**Exercise: matching a maximum zone-centre phonon frequency without LO shift within a set of crystals of space group P4mm that contain carbon**

Using MACE and MACE-MPA-0, the maximum zone-centre phonon frequency without LO shift of 13 crystals of space group P4mm that contain carbon is calculated candidate by candidate until one reaches 1050.1 cm⁻¹ within 20.0 cm⁻¹.

From earlier calculations we already have the volume per atom for every candidate:

| candidate | volume per atom (Å³) |
|---|---|
| ZrNb5CN5 | 11.356 |
| ScFeBC | 10.795 |
| Hf3MoC2N2 | 11.728 |
| ScCoBC | 10.649 |
| TiCr2WC2 | 10.837 |
| KIn2PC | 26.987 |
| CeB5C | 9.515 |
| ZrFeBC | 10.923 |
| Mg2Co3Ni3C2 | 10.876 |
| LuFeBC | 11.665 |
| HfTiCN | 11.137 |
| Mn3Zn2Cr3C2 | 11.573 |
| Nb3Mo3C4 | 12.381 |

Among crystals of space group P4mm that contain carbon, earlier results show that the maximum zone-centre phonon frequency without LO shift is mostly lower where the volume per atom is larger. This rule guides the search.

The first candidate is ScCoBC, whose maximum zone-centre phonon frequency without LO shift comes out as 1123.6 cm⁻¹. To bring the value down, Hf3MoC2N2 is calculated (volume per atom 11.728 Å³, larger): 554.2 cm⁻¹. A straight line through the last two results puts the target at a volume per atom of about 10.788 Å³. Of the remaining candidates, ScFeBC (10.795 Å³) comes nearest and gives 1049.0 cm⁻¹. Since this crystal meets the target, the search is complete after three runs.